Target: an ionisation energy of 7.47 eV, within 0.10 eV, among 14 films with (100) faces. Each candidate is calculated with PBEsol in VASP, one after the other. For each candidate, the band gap is already known from earlier calculations:

```
candidate         crystal structure    film  band gap (eV)
BiVO4(100)                   P4/nbm   5.6 Å          2.414
NbAlO4(100)                    P2_1   9.7 Å          2.517
Cd2PbS3(100)                   Imm2   6.3 Å          1.550
MnZnCl2F2(100)                 Cmmm  10.2 Å          0.766
KCdSb(100)                   P4/nmm   9.6 Å          0.425
AgBiTeO(100)                 P4/nmm   4.1 Å          0.429
Al5Sb2P3(100)                 I-4m2   4.1 Å          1.132
SiGeO4(100)                 P-42_1m   8.6 Å          2.973
AlGa4Sb5(100)                  Imm2   4.3 Å          1.001
Li3PS4(100)                   I-42m  13.9 Å          2.111
SrLaGaO4(100)                  I4mm   5.8 Å          2.227
Ga3AsP2(100)                 Cmc2_1  17.5 Å          1.177
Sc3Ga2N5(100)                  C2/m  18.0 Å          0.890
MgCd4Te3Se2(100)              I-4m2   9.0 Å          1.393
```

The choice of candidate follows a trend from earlier results for films with (100) faces: where the band gap is larger, the ionisation energy is mostly higher as well.

The first run, for Al5Sb2P3(100), yields an ionisation energy of 4.97 eV.

The result lies below the target. Next is NbAlO4(100), whose band gap of 2.517 eV is larger, and the calculation gives 7.52 eV.

With this value inside the tolerance, the crystal is the one sought, and the workflow finishes after two runs.